Which biaxial strain in the (0001) plane gives YScGaN3 (P3m1) the phonon-limited hole mobility at 300 K in the strained plane we want

At what biaxial strain in the (0001) plane does the phonon-limited hole mobility at 300 K in the strained plane of YScGaN3 (P3m1) come to 88 cm²/(V s), to within 1 cm²/(V s)? I looked for it with PBEsol, run in Quantum ESPRESSO. For the mobility, the bands were fitted to HSE06 in VASP, and the electron–phonon couplings come from a GGA in Quantum ESPRESSO. The runs are limited to -2.25, -1.5, -0.75 and 0 %.

I started at 0 %. That gives 65 cm²/(V s). Since the first run already used a setting at the end of the range, there was nowhere to go but back. Its value had been too low. I moved to -1.5 %. That run gives 81 cm²/(V s).

A straight line through the last two runs reaches the target at about -2.16 %. The nearest available setting is -2.25 %, which gives 88 cm²/(V s). This is close enough to 88 cm²/(V s). The search ends after three runs.